**Co2NiRuSi8 (C2/m): which biaxial strain in the (100) plane gave the in-plane stress we were after**

We wanted to find the biaxial strain in the (100) plane at which Co2NiRuSi8 (C2/m) had an in-plane stress of −2.750 GPa, give or take 0.600 GPa. For that we ran PBEsol in VASP 6.6.1. Only the settings -2, -1, +1 and +2 % are admissible for the calculations.

To begin with we ran at +1 %, and the result was 2.869 GPa. At this point the value was too high. We knew that more stretching needs more tensile stress, so we moved to −2 %, which gave −5.964 GPa. The linear estimate from the last two runs put the target at about −0.9 %, so we went to −1 %, the nearest available setting. That gave −3.016 GPa. That fell inside the tolerance, and we were done after three runs.